For BaAlGeH (P3m1), runs with PET-MAD-S 1.6 in UPET search for the pressure that brings the density to 4.950 g/cm³, within 0.030 g/cm³. Sampling is restricted to 0, 2, 4 and 8 GPa, with nothing in between.

First run: 8 GPa, giving 5.259 g/cm³. The value so far is too high. Since pressure raises the density, the next run moves to 2 GPa, which gives 4.775 g/cm³. Following a straight line through the last two runs leads to about 4.2 GPa. At 4 GPa, nearest to that, the result is 4.948 g/cm³. The target of 4.950 g/cm³ is met within the tolerance, and the search is complete after three runs.